## Crystals that contain calcium screened by Debye temperature

We seek, among 8 crystals that contain calcium, one whose Debye temperature is 312.5 K within 6.0 K, calculating the Debye temperature of one candidate at a time with r2SCAN in GPAW.

Already available for all candidates is the mean atomic mass:

```
candidate    structure  mean atomic mass (u)
Ca3SnSe4         Pm-3m                  69.4
Sr2CaAsBr3      P4/mmm                  75.7
CaSnPb2         P4/mmm                 143.3
CaIn3       Cu3Au type                  96.1
CaCl2         fluorite                  37.0
Ca2LiGa        Heusler                  39.2
CaPb3       Cu3Au type                 165.4
Ca3SiS            Imma                  36.1
```

Among crystals that contain calcium, a higher mean atomic mass has mostly gone with a lower Debye temperature in earlier results. The choice of candidate follows this trend. First, CaCl2. Result: 280.3 K. Since the last result is too low, the next candidate has a lower mean atomic mass: Ca3SiS, at 36.1 u, giving 316.7 K. 316.7 K for Ca3SiS is within the tolerance. Search finished after two runs.